A band gap of 2.5 eV, within 0.1 eV, is sought among 16 crystals of three elements. The band gap of each candidate is obtained separately from an HSE06 calculation in VASP 6.6.1. The geometries are taken from an earlier relaxation carried out with r2SCAN. The mean atomic mass of every candidate is already known and is listed below.

```
candidate         structure  mean atomic mass (u)
SrGeO3     cubic perovskite                    42
Zn3CdO4               Pm-3m                    47
Al2CS                 I-42d                    25
LiAg2F4              spinel                    43
Cd2TeSe               P-3m1                   108
BaZrTe3                Pnma                   122
ZnPb3Se4              Pm-3m                   125
AlCuS2               Pmn2_1                    39
CuAgS                  Cmcm                    68
Rb2PtC2               P-3m1                    78
W3MoO12                I4mm                    52
Cu3SbS4               P-43m                    55
AuSbS2                  R3m                    96
Al2TeS               P4/mmm                    53
MgCdTe2               P-4m2                    98
MgZn3O4                Pmmm                    36
```

For crystals of three elements, earlier calculations indicate that where the mean atomic mass is higher, the band gap is mostly smaller. This trend steers the search.

1. Starting with BaZrTe3, the calculation gives 0.4 eV.
2. As the result is too low, the search moves to a lower mean atomic mass and takes Cu3SbS4 (55 u), which comes out at 0.0 eV.
3. Contrary to the rule of thumb, Cu3SbS4 took the result further from the target, which shows that the mean atomic mass does not decide the matter alone. The search goes on. To bring the result up, a crystal with a lower mean atomic mass is needed, and Al2CS, with a mean atomic mass of 25 u, gives 2.5 eV.

With this the result falls inside the tolerance, which identifies the crystal that was looked for.